Ti2N (I4_1/amd): the thickness of a film with (001) faces that gives a surface energy of 2.181 J/m² within 0.010 J/m² is sought. Each run uses LDA in CP2K. Runs are possible only at 4.4, 6.7, 8.9 and 11.1 Å.

Starting at 8.9 Å: 2.362 J/m². Result too high, direction unknown. At 4.4 Å: 2.177 J/m². This is within tolerance of the target, so the search ends.